### Determination of the pressure at which Pb2SeS (P4/mmm) attains a target band gap

For Pb2SeS (P4/mmm), the pressure giving a band gap of 0.288 eV, with a tolerance of 0.010 eV, was searched for. The calculations were carried out at the PBE level using ABINIT. Only the settings 0, 1, 2 and 3 GPa can be used for the runs.

The first run, at 0 GPa, gave 0.360 eV.
A value above the target was obtained in the first run, which used a setting at one end of the range. The search is therefore continued on the one remaining side, with 2 GPa. The result is 0.227 eV.
A straight line through the last two runs reaches the target at about 1.1 GPa. The nearest available setting, 1 GPa, was used next and gave 0.293 eV.
The tolerance is met, and the search is concluded with three runs in total.